**Tuning the density of Mo6SnS8 (R-3) by biaxial strain in the (10-10) plane**

The aim was to find the biaxial strain in the (10-10) plane at which the density of Mo6SnS8 (R-3) reached 5.84 g/cm³, within 0.01 g/cm³. This was done with PBEsol calculations in VASP. The calculations were restricted to the settings -0.8, 0, +0.8 and +1.6 %, and no other values were accessible.

Starting at 0 %, the first result was 5.87 g/cm³. At this stage the result was too high. It is known that stretching a crystal usually lowers its density, so the search moved to +1.6 %. There the value was 5.79 g/cm³. Drawing a straight line through the last two results placed the target near +0.60 %. The closest setting available was +0.8 %, and it gave 5.83 g/cm³. This met the target within the tolerance, which concluded the search.